Among 11 crystals of space group R3m, one with an elastic constant C11 within 9.00 GPa of 112.16 GPa is sought. Calculations are performed with PET-OMat-S in UPET 0.3.1 for a single candidate at a time. The candidates and their volume per atom, as known from earlier calculations, are given in the table below.

| candidate | volume per atom (Å³) |
|---|---|
| Si9C | 18.37 |
| SrZrPI | 27.54 |
| Al2NiCu | 13.37 |
| CdFe3Sn | 16.00 |
| GaIn4Sb2As3 | 31.06 |
| Ga3In4AsN6 | 15.89 |
| ZrHf3CN3 | 12.02 |
| Al2Ga2InAs5 | 24.83 |
| HfTiC | 14.84 |
| Li4NiHg2Sn | 16.83 |
| Y2Pd2BiSb | 24.71 |

The choice of candidates is guided by earlier results for crystals of space group R3m, in which a larger volume per atom mostly accompanies a lower elastic constant C11.

The first candidate is Si9C, with a calculated elastic constant C11 of 163.35 GPa. The value is above the target. A larger volume per atom is therefore sought, and Y2Pd2BiSb (24.71 Å³) is calculated next, giving 139.60 GPa. As the result exceeds the target, the next candidate should have a larger volume per atom. SrZrPI, at 27.54 Å³, is chosen and yields 79.65 GPa. A linear estimate from the two latest results gives a volume per atom of approximately 26.01 Å³. Of the candidates not yet calculated, Al2Ga2InAs5 lies nearest at 24.83 Å³, and it yields 110.90 GPa. Accordingly, this is the crystal sought, and the search is concluded.